I search for the strain along [001] under uniaxial stress that brings the mean nearest-neighbour distance of CsSnI3 (cubic perovskite) to 3.4138 Å ± 0.0010 Å, calculating with PW91 in VASP. Available settings: -1.6, -0.8, 0, +0.8 and +1.6 %. Calculations at other settings are not possible.

The first run, at −0.8 %, gives 3.3971 Å. My current result is too low, and stretching a crystal usually moves its atoms apart. I therefore chose +0.8 % and obtained 3.4115 Å.

That moved toward the target without reaching it. The next run is further on, at +1.6 %, and gives 3.4139 Å. This meets the target within the tolerance, which ends the search after three runs. Between the runs, an interpolation puts the exact value of 3.4138 Å at about +1.567 %.